Using r2SCAN in GPAW 26.7.0, I looked for the biaxial strain in the (001) plane at which the mean nearest-neighbour distance of Al4As3P (Pmm2) equals 2.426 Å to within 0.001 Å. I could only run the calculations at 0, +0.75, +1.5 and +2.25 %, so the answer has to come from those settings.

At 0 %, the result is 2.420 Å.

So far the value was too low. It is well established that stretching a crystal usually moves its atoms apart, so the next setting to try was +1.5 %, and it gave 2.432 Å.

The linear estimate from the last two runs is about +0.75 %. The nearest setting I can use is +0.75 %, which gives 2.426 Å.

This is within the tolerance, so the search is over.